Finding the share of Nb replaced by W that gives NbO (Pm-3m) the wanted lattice parameter a

So here's the problem: for NbO (Pm-3m), what share of Nb replaced by W gives a lattice parameter a of 4.1968 Å, to within 0.0009 Å? We'll work it out with HSE06 calculations in the unnamed plane-wave code. We can only run the calculation at a fixed set of settings, namely 0, 4.17, 8.33 and 16.67 %.

Starting at 4.17 %, the result is 4.1926 Å. The result is too low. To find out which direction helps, we make a second run at 8.33 %, which comes out at 4.1879 Å. Using a straight line through the two latest runs, we'd expect the target at about 0.5 %. We run the nearest setting, 0 %, and get 4.1971 Å. Since this is within the tolerance of the target value, there is no need for another run.

For reference, here is every run in the order it was made.

```
share replaced (%)   a (Å)
4.17                4.1926
8.33                4.1879
0                   4.1971
```